At what biaxial strain in the (001) plane does Ti2SnPb3O9 (Pm) reach a strain normal to the plane of 1.700 %, within 0.200 %? I worked it out with PBEsol calculations in VASP. My runs are limited to -2, -1, +1 and +2 %, with nothing in between.

First I tried +1 %. That gives −0.732 %. The current value is too low. I went to −2 % because a crystal that is stretched in a plane usually gets thinner across it, and that run returned 1.640 %. That falls inside the tolerance, and the search took two runs in total.